Searching crystals that contain titanium for a target volume per atom

Which of these 14 crystals that contain titanium reaches a volume per atom of 21.71 Å³, to within 0.50 Å³? To find out, we run r2SCAN+D3(BJ) calculations in the unnamed plane-wave code, one crystal after another. We already have the mean atomic mass of all candidates. Here it is:

| candidate | mean atomic mass (u) |
|---|---|
| Zr2TiSnN4Cl4 (Fmm2) | 45.57 |
| HfTiS6 (Pm) | 52.34 |
| Ti3GaN2 (P6_3/mmc) | 40.22 |
| Ti3ReS8 (Pmm2) | 48.86 |
| TiSe2 (R-3m) | 68.60 |
| BaSrTi2O6 (P4/mmm) | 41.67 |
| TiSi (Pnma) | 37.98 |
| TiO2 (rutile) | 26.62 |
| TiPBr (P3m1) | 52.91 |
| TiNbAsC (P4/mmm) | 56.93 |
| TiSe2 (R3m) | 68.60 |
| LiTi2Ag (P4mm) | 52.64 |
| Ti2AlO5 (Cmcm) | 25.34 |
| ZrHf2TiO8 (R3m) | 52.01 |

In earlier results for crystals that contain titanium, the volume per atom was mostly larger where the mean atomic mass was higher. We use that to pick the next candidate.

The first candidate is Zr2TiSnN4Cl4, and its volume per atom comes out at 18.89 Å³. Too low, so we pick a candidate with a higher mean atomic mass. TiPBr has 52.91 u and gives 21.84 Å³. Since the value is within the tolerance, this is the crystal the search was meant to find.